Determination of the share of Ca replaced by Zn that yields a target volume per atom in CaTe (NiAs type)

For CaTe (NiAs type), the share of Ca replaced by Zn is sought at which the volume per atom comes to 24.761 Å³, with a tolerance of 0.400 Å³. The runs are AM05 calculations performed in SIESTA. The set of settings at which runs are possible is limited to 0, 33.3, 50, 83.3 and 100 %.

The first run, at 100 %, gives 23.299 Å³.

The search began at an extreme of the available settings. The value obtained there was too low, which leaves only settings on one side. Of these, 50 % is taken next and gives 27.872 Å³.

A linear estimate from the last two runs gives about 84 %. Since 83.3 % is the nearest available setting, it is used next, yielding 24.739 Å³.

This value meets the target of 24.761 Å³ within the tolerance, and no further run is needed.